Biaxial strain in the (110) plane as a handle on the volume per atom of ZrO2 (P4_2/nmc)

Here's a search for the biaxial strain in the (110) plane at which ZrO2 (P4_2/nmc) has a volume per atom of 11.25 Å³ (tolerance 0.03 Å³). All runs are PET-OMAD-S, done in UPET. We can only run at -2, -1, 0, +1 and +2 %, which means the closest match among those is the best we can report.

First run: 0 %, giving 11.08 Å³. As the value is too low and stretching a crystal usually gives it more volume, the search shifts to +1 %. That run gave 11.26 Å³.

This one is inside the tolerance, which ends the search. Interpolated between the runs, the setting for exactly 11.25 Å³ is about +0.94 %.